We want the mean nearest-neighbour distance of AlSb (zinc blende) to be 2.661 Å, within 0.001 Å. The question is which thickness of a film with (110) faces gives this. Calculations with PET-MAD-S 1.6 in UPET 0.3.1 answer it. Calculations are available only at 6.5, 8.7, 10.9 and 13.1 Å.

First, a run at 6.5 Å. This gives 2.652 Å. The first run used a setting at one end of the range, and its value is too low. Only settings on one side remain. The next run uses 8.7 Å. It gives 2.655 Å. This is closer, but the target is not yet reached. We go further, to 13.1 Å. There we get 2.661 Å. The target of 2.661 Å is reached within the tolerance. The search ends after three runs.